**Search over biaxial strain in the (0001) plane for a chosen strain normal to the plane of LiRuF6 (R-3)**

The strain normal to the plane of LiRuF6 (R-3) depends on the biaxial strain in the (0001) plane, and PBE runs in VASP 6.6.1 are used to find where it reaches -1.01 %, within 0.10 %. Calculations can be performed at -2.4, -1.2, +1.2 and +2.4 % only.

At +1.2 %, the first run yields -0.48 %. The current value is too high. Since a crystal that is stretched in a plane usually gets thinner across it, the next run uses +2.4 %, which gives -0.97 %. This value is close enough to the target, and the search stops here.